Search among crystals of space group I-4 for a set minimum direct gap

Among 13 crystals of space group I-4, we look for a minimum direct gap of 4.413 eV within 0.200 eV, calculating one candidate after another with PBE in Quantum ESPRESSO. Earlier calculations already provide the volume per atom for every candidate, listed here.

<table>
<tr><th>candidate</th><th>volume per atom (Å³)</th></tr>
<tr><td>CaLa4CdSe8</td><td>26.66</td></tr>
<tr><td>CsLiMoO4</td><td>21.22</td></tr>
<tr><td>Sr2WMoO8</td><td>15.11</td></tr>
<tr><td>Ca2WMoO8</td><td>13.43</td></tr>
<tr><td>LiSiBO4</td><td>9.72</td></tr>
<tr><td>ZnGa2Se4</td><td>25.00</td></tr>
<tr><td>Ga2CdTe4</td><td>33.46</td></tr>
<tr><td>AlAsO4</td><td>17.02</td></tr>
<tr><td>BeSO4</td><td>12.31</td></tr>
<tr><td>Ba2WMoO8</td><td>17.23</td></tr>
<tr><td>GaPSe4</td><td>27.94</td></tr>
<tr><td>NaInW2O8</td><td>12.46</td></tr>
<tr><td>In2CdTe4</td><td>36.99</td></tr>
</table>

Candidates are chosen using a trend seen in earlier results for crystals of space group I-4. Those with a larger volume per atom mostly show a smaller minimum direct gap.

1. We begin with In2CdTe4, which gives 0.817 eV.
2. This is too low, so the next candidate has a smaller volume per atom: CsLiMoO4, with 21.22 Å³. It gives 4.543 eV.

This crystal falls within the tolerance and is therefore the match. The search took two runs.